**The pressure that brings Ba2SrO3 (Cmcm) to a chosen lattice parameter c**

The goal is to find the pressure at which the lattice parameter c of Ba2SrO3 (Cmcm) comes to 6.324 Å, give or take 0.006 Å. The tool for this is r2SCAN+D3(BJ)+SOC, run in the unnamed code. The calculations could be run only at 0, 1.5, 3, 4.5 and 6 GPa.

The search begins at 0 GPa, which gives 6.441 Å. A known effect guides the next step: pressure usually shortens the lattice parameters. The value so far is too high. So the search moves to 1.5 GPa. That run gives 6.407 Å.

Following a straight line through the last two points leads to about 5.2 GPa. The nearest setting on offer is 4.5 GPa, and it yields 6.348 Å. The last two runs define a straight line. It hits the target at roughly 5.7 GPa. At 6 GPa, the nearest setting, the value is 6.321 Å. The value falls within the tolerance. With four runs, the search is complete.